### Exercise: the biaxial strain in the (0001) plane that gives ZnCdSeS (R3m) a chosen strain normal to the plane

At what biaxial strain in the (0001) plane is the strain normal to the plane of ZnCdSeS (R3m) equal to 0.404 %, within 0.070 %? We answer with PBEsol runs in the unnamed code. Only the settings -1, -0.5, +0.5 and +1 % can be used for runs.

A first run at −1 % yields 0.734 %. Because a crystal that is stretched in a plane usually gets thinner across it, a result that is too high calls for +0.5 % next. It gives −0.365 %. By a straight line through the last two runs, the target lies at about −0.55 %. Running −0.5 %, the closest available, yields 0.366 %. Close enough to 0.404 %, within the tolerance. Done.

All runs described above appear in the table below, in the sequence in which they were carried out.

```
strain (%)  normal strain (%)
−1                      0.734
0.5                    −0.365
−0.5                    0.366
```